At which share of Cl replaced by Br does the lattice parameter b of MgCl2 (single layer) reach 6.347 Å, within 0.020 Å? We answer this with a series of SevenNet-0 calculations in SevenNet. Because the runs could be performed only at 0, 25, 75 and 100 %, the search for the wanted value is restricted to these settings.

The search opens with a run at 75 %, which gives 6.600 Å. The result lies above the target, and with only one run the direction is unknown, so a second run follows at 25 %, giving 6.411 Å. Drawing a straight line through the last two results places the target near 8 %. The run at 0 %, the nearest possible setting, gives 6.336 Å. The result falls within the tolerance, which ends the search after three runs.